At which pressure does the lattice parameter c of CrN (I4/mmm) reach 4.067 Å? A deviation of 0.003 Å is allowed. The runs use MACE-MPA-0 in MACE. The settings at which a calculation may be performed are restricted to 0, 2.5, 5 and 10 GPa.

The first run is at 0 GPa. It gives 4.106 Å.

So far the result was too high. It is known that pressure usually shortens the lattice parameters. That pointed to 2.5 GPa as the next setting. The run gave 4.084 Å.

A straight line through the last two runs reaches the target at about 4.4 GPa. The nearest available setting is 5 GPa. It gives 4.067 Å.

This result is within the tolerance. In total the search used three runs.